At which pressure does the maximum zone-centre phonon frequency without LO shift of MgAgSb (half-Heusler) come to 186 cm⁻¹, within 2 cm⁻¹? Calculations with PET-OMAD-S in UPET are used to answer this. Calculations are available only at the following settings: 0, 1.5, 3 and 6 GPa.

Starting at 0 GPa, the result is 178 cm⁻¹. With the first value too low at an end of the available range, all remaining settings lie on one side of it. Next comes 3 GPa, at which the result is 196 cm⁻¹. A straight line through the last two runs reaches the target at about 1.3 GPa. The nearest available setting is 1.5 GPa, which gives 187 cm⁻¹. With 187 cm⁻¹ at 1.5 GPa, the target is reached.